The biaxial strain in the (001) plane at which the strain normal to the plane of CaMnFeP2 (I-4m2) reaches -1.644 % within 0.200 % is sought. It is determined by PBEsol calculations with VASP. The settings available for runs are limited to -2, -1, +1 and +2 %.

At -2 %, a value of 2.291 % is obtained. It is known that a crystal that is stretched in a plane usually gets thinner across it. With the current value too high, +1 % was therefore chosen next, and -0.903 % was obtained. From a straight line through the last two results, the target is expected at about +1.7 %. The run at +2 %, the nearest possible, gives -1.698 %. With this, -1.644 % is matched within the tolerance after three runs, and the search is closed.